The biaxial strain in the (110) plane is sought at which InBi (zinc blende) has a density of 6.851 g/cm³, to within 0.010 g/cm³. The density is calculated with PET-OMat-S using UPET. Calculations are available only at the following settings: -2.4, -1.6, -0.8 and 0 %.

Starting at 0 %, the calculation returns 6.653 g/cm³. It is known that stretching a crystal usually lowers its density. As the value was too low, the search moved to -0.8 %, and the result was 6.708 g/cm³.

The linear estimate from the last two runs is about -2.88 %. The run is made at -2.4 %, the nearest available setting, and gives 6.846 g/cm³. The result agrees with the target of 6.851 g/cm³ within the tolerance, so no further runs were made.